### Selection of a crystal from point defects in crystals that contain scandium for a set substitution energy

The aim was to find which of 10 point defects in crystals that contain scandium had a substitution energy of 4.273 eV, within 0.300 eV. The substitution energy was calculated with PBEsol in Quantum ESPRESSO for one candidate at a time. Earlier calculations had already provided the change in volume per atom for each candidate, as shown below.

\begin{tabular}{lrrr}
\hline
candidate & crystal structure & defect & change in volume (\%) \\
\hline
Y2ScInN4 & R3m & Ti-doped, cell of 32 atoms & -1.80 \\
ScInCu2O4 & P2/m & Cd-doped, cell of 32 atoms & 0.42 \\
Sc3AlN4 & Pmmm & O-doped, +0.75\% biaxial strain in the (100) plane, cell of 32 atoms & -0.33 \\
Sc2PCl3 & P4/mmm & Pb-doped, cell of 24 atoms & 5.86 \\
ScZnGaO4 & R3m & F-doped, cell of 28 atoms & 2.26 \\
ScAu2 & I4/mmm & Mg-doped, cell of 27 atoms & -0.25 \\
Sc2CdS4 & spinel & Zn-doped, cell of 28 atoms & -1.92 \\
ScZnInO4 & R3m & Au-doped, cell of 28 atoms & 2.02 \\
ScAlO3 & R32 & Pb-doped, cell of 40 atoms & 3.66 \\
ScInN2 & P4/mmm & Se-doped, cell of 32 atoms & 4.88 \\
\hline
\end{tabular}

Earlier results for point defects in crystals that contain scandium showed that those with a larger change in volume per atom mostly had a higher substitution energy, and this guided the choice of candidates.

1. The search began with F-doped ScZnGaO4, which gave a substitution energy of 0.604 eV.
2. As the value fell short of the target, the next candidate was Pb-doped Sc2PCl3, whose change in volume per atom was larger at 5.86 %. The result was 4.351 eV.

This crystal matched the target of 4.273 eV, and the search ended after two runs.